The question is which of 16 sheets that contain germanium has a band gap of 3.5 eV, within 0.1 eV. The band gap was calculated for one candidate at a time, with r2SCAN in VASP. Listed here is the mean nearest-neighbour distance of each candidate, as obtained in earlier calculations.

| candidate | mean nearest-neighbour distance (Å) |
|---|---|
| Ge2Sn2TeSe7 | 2.622 |
| ZnGeBr6 | 2.512 |
| CdGeBr6 | 2.537 |
| Ge3Bi3SbAs2Se12 | 2.677 |
| Sc2GeTe2Se2 | 2.737 |
| Sc2GeS4 | 2.503 |
| GeSnS4 | 2.453 |
| Ge2SeS3 | 2.427 |
| GeSe | 2.538 |
| Hf2GeSnO6 | 2.043 |
| GeAs | 2.446 |
| SiGe5P6 | 2.319 |
| In2GeTe4 | 2.911 |
| VGaGeC | 2.238 |
| ScGaGeTe4 | 2.841 |
| GeSnO4 | 1.955 |

Among sheets that contain germanium, a larger mean nearest-neighbour distance has generally gone together with a smaller band gap in earlier results. The selection here is guided accordingly. For the first candidate, SiGe5P6, the band gap comes out as 1.9 eV. Too low, so GeSnO4 was next, as its mean nearest-neighbour distance of 1.955 Å is smaller. The result was 3.6 eV. This crystal is accordingly the one that was being looked for, and no further candidates need to be examined.